A crystal with the chosen transverse speed of sound among crystals that contain palladium

Among 8 crystals that contain palladium, which one reaches a transverse speed of sound of 2.147 km/s, to within 0.020 km/s? Candidates are calculated one by one with EAM in LAMMPS 22 Jul 2025.

Earlier calculations already give the volume per atom for every candidate. These values are collected in the following table.

```
candidate   structure  volume per atom (Å³)
FeNiPd           Imm2                 12.63
FeCoAuPd         Pmmm                 13.66
Co3Pd3PtW       P-4m2                 13.70
CoNi2Pd           R3m                 12.15
Fe3PdPt3           R3                 13.08
Fe2Ni4PdPt       Pmmm                 11.93
CoNi2Pd         P-6m2                 12.15
Co6CuPd          Pmm2                 11.73
```

For crystals that contain palladium, earlier results suggest that a larger volume per atom mostly goes with a lower transverse speed of sound, and the choice of candidates follows this. The calculation for Fe2Ni4PdPt, the first candidate, gives 2.201 km/s. Above target. The next choice is CoNi2Pd (R3m), with a larger volume per atom of 12.15 Å³, giving 2.493 km/s. CoNi2Pd (R3m) does not follow the rule of thumb: its result moved away from the target. So volume per atom is not the whole story. The search goes on. Since the value is too high, a larger volume per atom is needed. Fe3PdPt3 has 13.08 Å³ and gives 1.880 km/s. A straight line through the last two results puts the target at a volume per atom of about 12.67 Å³. Of those left, FeNiPd comes nearest (12.63 Å³). It gives 2.153 km/s. This is the crystal that was looked for, so the search ends here.